We want a crystal with a density of 2.11 g/cm³, within 0.50 g/cm³, from a list of 11 crystals of two elements. Method: LDA, program: Quantum ESPRESSO, one candidate per run. For guidance, the mean atomic mass of each candidate, already known:

| candidate | structure | mean atomic mass (u) |
|---|---|---|
| TaV2 | cubic Laves | 94.28 |
| MgAl | Pmma | 25.64 |
| FeS2 | Pa-3 | 39.99 |
| VRu | CsCl type | 76.01 |
| NbAs | I4_1md | 83.91 |
| AgPt | WC type | 151.48 |
| NbAl | P-3m1 | 59.94 |
| CaNi2 | cubic Laves | 52.49 |
| Cr3Ga | Pm-3n | 56.43 |
| BaMg2 | P6_3/mmc | 61.98 |
| Pd3Ir | P-6m2 | 127.87 |

For crystals of two elements, past results show mean atomic mass and density mostly rising together: a higher mean atomic mass, a higher density. That steers the search.

1. We started with CaNi2. Its density comes out at 6.21 g/cm³.
2. Too high, so we chose MgAl, with a lower mean atomic mass of 25.64 u. It gives 2.33 g/cm³.

This is the crystal we were looking for, found after two runs.